At which pressure does the volume per atom of YOF (R-3m) come to 12.98 Å³, within 0.04 Å³? We determine this with PBEsol in the unnamed plane-wave code. The available settings are -1, 0, 0.9, 2.1, 4.5, 9, 15 and 30 GPa, and no others.

The search begins at 0 GPa, where the result is 12.90 Å³. So far the result is too low, and pressure lowers the volume per atom. The search therefore continues with -1 GPa and obtains 12.99 Å³. This is close enough to the target of 12.98 Å³, which ends the search after two runs.